## Finding the pressure that gives Cd5HgTe6 (C2/m) a prescribed lattice parameter c

At what pressure does the lattice parameter c of Cd5HgTe6 (C2/m) come to 7.566 Å? A result within 0.020 Å is accepted, and each run is made with PBE in VASP 6.6.1. The settings at which a calculation may be performed are restricted to 0, 1, 2, 3 and 4 GPa.

A starting value of 7.831 Å is obtained at 0 GPa.
It is known that pressure usually shortens the lattice parameters. With the current value too high, the setting is therefore moved to 1 GPa, and 7.608 Å is obtained.
The change was in the right direction but too small. A run at 2 GPa, further along, yields 7.511 Å.
The search is ended without success. Although 7.566 Å is bracketed by the results for 1 GPa and 2 GPa, both lie outside the tolerance. The best available setting is 1 GPa, with 7.608 Å, while interpolation suggests that the target would be reached at about 1.4 GPa.